**The volume per atom of MoSe2 (P6_3/mmc) as a function of strain along [0001] under uniaxial stress**

We ask at which strain along [0001] under uniaxial stress the volume per atom of MoSe2 (P6_3/mmc) reaches 18.869 Å³, within 0.030 Å³, and answer with PET-OMAD-S+D3(BJ) calculations in UPET. Runs are available at -1, 0, +1 and +2 % and at no other setting.

A first calculation at 0 % gives 18.664 Å³.
It is known that stretching a crystal usually gives it more volume. As the present result is too low, the search continues with +2 % and finds 18.967 Å³.
A straight line through the two latest points meets the target near +1.4 %. At +1 %, the closest available setting, we obtain 18.811 Å³.
No available setting meets the tolerance. The neighbouring settings +1 % and +2 % bracket the target of 18.869 Å³, yet both miss it. Of the two, +1 % comes closest at 18.811 Å³. Linear interpolation places the target at about +1.4 %.